Picking a crystal from crystals of space group P3m1 that contain carbon by its elastic constant C11

Calculations with PBEsol in the unnamed plane-wave code, one candidate at a time, are used to find which of 14 crystals of space group P3m1 that contain carbon has an elastic constant C11 of 308 GPa, allowing 10 GPa.

Previous calculations supply the starting point here, namely the formation energy of each candidate:

```
candidate  formation energy (eV/atom)
TiCrSiC3                       0.1326
Hf2VCN2                       -1.3701
ZrNbCN                        -1.1612
HfVWC3                        -0.4515
HfWCN                         -0.7011
HfTiWC3                       -0.6547
AlWC2                          0.3538
ZrHfCO                        -1.8072
Si5GeC6                       -0.1593
HfMoCN                        -0.7023
Nb4MoCN4                      -0.9812
Ta3VC2                        -0.5954
SiPbC2                         0.8551
Si7SnC8                       -0.0682
```

For crystals of space group P3m1 that contain carbon, previous calculations show that those with a higher formation energy usually have a lower elastic constant C11, and the search makes use of this trend.

For ZrNbCN, the first crystal tried, the result is 527 GPa. Since the value is above the target, the search moves to a crystal with a higher formation energy, namely TiCrSiC3 (0.1326 eV/atom), which gives 314 GPa. The search ends with TiCrSiC3, which gives 314 GPa, close enough to 308 GPa, after two runs in all.